Searching crystals of three elements for a chosen effective electron mass

One by one, 12 crystals of three elements can be calculated with r2SCAN in VASP. The question is which of them has an effective electron mass of 0.26 mₑ, within 0.03 mₑ. From earlier calculations, the minimum direct gap of each candidate is already known:

```
candidate              minimum direct gap (eV)
TiWO5 (I4mm)                               1.1
Au2PbO4 (I4_1/a)                           1.1
HfSnO4 (Pmma)                              3.7
WTeO6 (P6/mmm)                             0.8
NaCoO2 (R-3m)                              1.8
Sc3Al2N5 (C2/m)                            1.8
HfSnS4 (Cm)                                1.0
In8As5P3 (P2)                              0.4
LaTlTe2 (R-3m)                             2.1
ZrIrSb (half-Heusler)                      2.1
Y2GaN3 (I4/mmm)                            1.3
ZnSiN2 (R3m)                               1.1
```

Within crystals of three elements, earlier results link a larger minimum direct gap to a larger effective electron mass in most cases. That link steers the choice.

For NaCoO2, the first candidate, the result is 1.19 mₑ.

That is too high, so the next candidate should have a smaller minimum direct gap: In8As5P3, at 0.4 eV. It gives 0.03 mₑ.

The last two results, taken along a straight line, suggest a minimum direct gap of about 0.7 eV. Among the remaining candidates, WTeO6 with 0.8 eV lies closest. Its result is 0.26 mₑ.

That is close enough to the target to end the search, after three runs, with this crystal.